Search for the thickness of a film with (010) faces that gives FeCoNi (Imm2) the wanted surface energy

For FeCoNi (Imm2), the thickness of a film with (010) faces was sought at which the calculated surface energy equals 2.22 J/m² within 0.01 J/m². All runs used MACE-MPA-0 in MACE 0.3.16. Runs are restricted to 3.5, 5.3, 7 and 8.8 Å.

The search begins at 8.8 Å, where the result is 2.48 J/m². The first run was made at one end of the available range, and its result was too high. Only settings on one side of it therefore remain, and the next run uses 7 Å, which gives 2.46 J/m². The last step went in the right direction but not far enough, so the next run is at 3.5 Å, which gives 2.22 J/m². This lies within the tolerance, so the search ends here.